For LiH (rock salt), the thickness of a film with (110) faces that gives an electron affinity of 1.217 eV, within 0.010 eV, is sought with PBE calculations in VASP. The search is limited to runs at 5.7, 8.5, 11.4 and 14.2 Å.

Run one: 14.2 Å, with 1.369 eV. The first run used the extreme setting and gave a value that is too high, so only settings on one side remain. The next is 8.5 Å, which gives 1.215 eV. This is within tolerance of the target, 1.217 eV, and the search ends after two runs.